# Search over strain along [111] under uniaxial stress for a chosen uniaxial stress in InP (zinc blende)

Runs with PBE in VASP 6.6.1 are used to locate the strain along [111] under uniaxial stress at which the uniaxial stress of InP (zinc blende) equals -1.907 GPa, within 0.200 GPa. Available settings for the runs: -2.4, -1.2, +1.2 and +2.4 %. No other values can be run.

Initial setting -1.2 %. Result: -1.215 GPa. With the value too high, -2.4 % is taken next, since more stretching needs more tensile stress. Obtained: -2.439 GPa. Search ended without a match. The results for -2.4 % and -1.2 %, which are neighbouring settings, lie on either side of -1.907 GPa, both outside tolerance. -2.4 % is closest at -2.439 GPa. Interpolated setting for the target: about -1.9 %.